## Searching single layers for a target maximum atomic spin moment

This search asks which of 9 single layers reaches a maximum atomic spin moment of 4.3 μB, within 0.1 μB. The maximum atomic spin moment is computed for a single candidate at each step, with r2SCAN in VASP. Structural relaxation was done in a separate step with PBEsol, ahead of these calculations.

Earlier calculations give the density of states near the Fermi level of each candidate, listed below.

| candidate | DOS within 0.2 eV of the Fermi level (states/eV per atom) |
|---|---|
| FeBr2 | 0.76 |
| TaCrS4 | 0.21 |
| TaCrTe4 | 0.22 |
| MnFeP2S6 | 0.42 |
| VMoTeS3 | 0.33 |
| Mo3Se2S4 | 0.22 |
| MnFeP2O6 | 0.48 |
| MnFeP2Se6 | 0.48 |
| V3Se4S2 | 0.36 |

Earlier results for single layers show that those with a higher density of states near the Fermi level mostly have a larger maximum atomic spin moment. We use this to guide the choice.

The search begins with Mo3Se2S4, which gives 1.1 μB.

We need to go up, so we try a higher density of states near the Fermi level: MnFeP2O6 at 0.48 states/eV per atom, which gives 4.5 μB.

We need to come down, so we try a lower density of states near the Fermi level: MnFeP2S6 at 0.42 states/eV per atom, which gives 4.3 μB.

With this result within the tolerance, we have found our crystal after three runs in total.